Tuning the mean nearest-neighbour distance of ZrSiO4 (I4_1/a) by biaxial strain in the (100) plane

The mean nearest-neighbour distance of ZrSiO4 (I4_1/a) is to reach 1.745 Å, within 0.001 Å, by choice of the biaxial strain in the (100) plane. Runs use PBEsol in VASP 6.6.1. No settings other than -2, -1, 0, +1 and +2 % are available for runs.

At 0 % the result is 1.740 Å. So far the result is too low, and because stretching a crystal usually moves its atoms apart, the search moves to +1 %: 1.743 Å. The last two runs, joined by a straight line, put the target at about +1.7 %. The run at +2 %, nearest available, gives 1.745 Å. That is close enough to the target, so the search stops here.

All runs described above are listed below in the order in which they were made.

```
strain (%),mean nearest-neighbour distance (Å)
0,1.740
1,1.743
2,1.745
```